Here the search runs over crystals, not settings: 11 crystals of three elements, each calculated in turn with SevenNet-l3i5 in SevenNet 0.13.0, until one has a transverse speed of sound of 2.912 km/s within 0.090 km/s. Each candidate's volume per atom is known from earlier calculations and is shown below.

| candidate | volume per atom (Å³) |
|---|---|
| CsAlS2 (C2/c) | 32.74 |
| Y3GaO6 (R3) | 13.54 |
| Ga2In3As5 (Imm2) | 27.21 |
| RuSi3O8 (Immm) | 8.85 |
| NiRuGe2 (P4/mmm) | 13.31 |
| CdSiN2 (P3m1) | 12.34 |
| HfTaC2 (P4/mmm) | 11.85 |
| TiCuSb (P6_3/mmc) | 16.88 |
| V6AlP (Pm-3) | 12.95 |
| TaMoC2 (P-6m2) | 10.98 |
| TiWGe (I4mm) | 15.64 |

In earlier results for crystals of three elements, the transverse speed of sound mostly falls as the volume per atom rises, so a larger volume per atom points to a lower transverse speed of sound. This guides our choice.

The first candidate is CdSiN2, with a transverse speed of sound of 3.135 km/s. This lies above the target. A crystal with a larger volume per atom comes next, namely NiRuGe2 (13.31 Å³), and the result is 1.502 km/s. Too low. We pick a crystal with a smaller volume per atom, V6AlP (12.95 Å³), and get 2.892 km/s. That matches 2.912 km/s closely enough, and we have found our crystal.